Using r2SCAN+rVV10 in VASP, runs on PtSnS4 (P3m1) are made at several values of biaxial strain in the (0001) plane until the mean nearest-neighbour distance comes to 2.4683 Å, within 0.0010 Å. Only the settings -3, -2, -1 and 0 % were available for the calculations.

The first run, at 0 %, gave 2.4764 Å.

Given that stretching a crystal usually moves its atoms apart, a value that is too high indicates on which side the next setting should lie. Accordingly, −2 % was chosen and gave 2.4594 Å.

According to a linear estimate based on the last two runs, the target lies at about −1.0 %. The nearest possible setting is −1 %, and it gave 2.4677 Å.

The target is thus met within the tolerance, and the search concludes.

For reference, all runs are collected in the following table in chronological order.

```
strain (%)  mean nearest-neighbour distance (Å)
0                                        2.4764
−2                                       2.4594
−1                                       2.4677
```